Target: a lattice parameter a of 4.0857 Å ± 0.0040 Å for Ba2ZrTiO6 (Pmm2). Setting varied: pressure. Method: r2SCAN+D3(BJ)-ATM, run in the unnamed plane-wave code. Only the settings 0, 3, 6, 9 and 12 GPa are available for runs.

A first run at 0 GPa yields 4.1063 Å. So far the value is too high, and pressure usually shortens the lattice parameters. Hence the next run uses 6 GPa. Result: 4.0629 Å. The last two runs give a linear estimate of about 2.8 GPa. At 3 GPa, the nearest available setting, the result is 4.0837 Å. The target 4.0857 Å is met within the tolerance, and the search ends.